For Si4Ge5Pb2C (P3m1), the mean nearest-neighbour distance is to be brought to 2.3491 Å within 0.0010 Å by choosing the pressure. Runs use LDA in CP2K. The available settings are 0, 1.5, 3 and 4.5 GPa, and no others.

First run at 4.5 GPa: the result is 2.3198 Å. 3 GPa is tried next because the value so far is too low and pressure usually brings the atoms closer together. The result is 2.3288 Å.

Drawing a straight line through the last two results puts the target near -0.4 GPa. At 0 GPa, the nearest available, the value is 2.3486 Å. That is within the tolerance, so the search ends here.